The question is at which biaxial strain in its plane the film height of GaSbTeSe2 (single layer) equals 6.610 Å, to within 0.020 Å. It is answered by PBEsol calculations carried out in GPAW. Runs are available only at the following settings: 0, +1.5, +3 and +4.5 %.

Run 1, at 0 %: 6.714 Å. Run 1 was made at an extreme setting, and its result was too high. The search therefore continues on one side only, with +3 %. Result: 6.500 Å. From a linear estimate the target lies at about +1.5 %. At +1.5 %, the nearest available setting, the value is 6.609 Å. This is within the tolerance, and the search ends.